We searched for the biaxial strain in the (0001) plane that brought the density of Sr5Al9 (R-3m) to 3.211 g/cm³, within 0.010 g/cm³, using PBE calculations in VASP. Only the settings -2, -1, 0, +1 and +2 % were accessible to the calculations.

Starting at 0 %, the calculation returned 3.187 g/cm³. So far the value had been too low. It is established that stretching a crystal usually lowers its density, so −2 % was chosen for the next run, and it gave 3.286 g/cm³. Since the target fell between the values at −2 % and 0 %, we chose −1 %, which lies between them, and obtained 3.237 g/cm³. The results for −1 % and 0 % lay on opposite sides of 3.211 g/cm³, and these two settings are next to each other in the list, so no further setting was left to try. Neither result was within the tolerance. The closest was 0 %, giving 3.187 g/cm³, and a straight-line estimate between them came to about −0.5 %.